The aim of this numerical experiment is to find, among 11 crystals of space group P3m1, one whose density of states near the Fermi level is 0.33 states/eV per atom within 0.01 states/eV per atom. The density of states near the Fermi level is calculated with PBE in PySCF 2.15.1, one candidate at a time. The candidates are listed below together with their mean atomic mass, which is known beforehand.

\begin{tabular}{lr}
\hline
candidate & mean atomic mass (u) \\
\hline
InAgAu3 & 163 \\
SnGeSiC & 58 \\
Si3Ge4Pb & 73 \\
AlGaAsN & 46 \\
SiGe4Pb3 & 118 \\
SiGe4Sn3 & 84 \\
Ge7Pb & 89 \\
Ge3Sn & 84 \\
GeSn2Pb3 & 155 \\
AlIn2BiP2 & 88 \\
GaInSbN & 80 \\
\hline
\end{tabular}

Since earlier results for crystals of space group P3m1 show a higher density of states near the Fermi level mostly accompanying a higher mean atomic mass, this relation serves as a guide in the search. We begin with GeSn2Pb3, and the calculation gives 0.19 states/eV per atom. This is too low, so the next candidate should have a higher mean atomic mass. We choose InAgAu3, whose mean atomic mass is 163 u, and obtain 0.32 states/eV per atom. This lies within the tolerance around the target of 0.33 states/eV per atom, so this crystal is the one sought, found after two runs.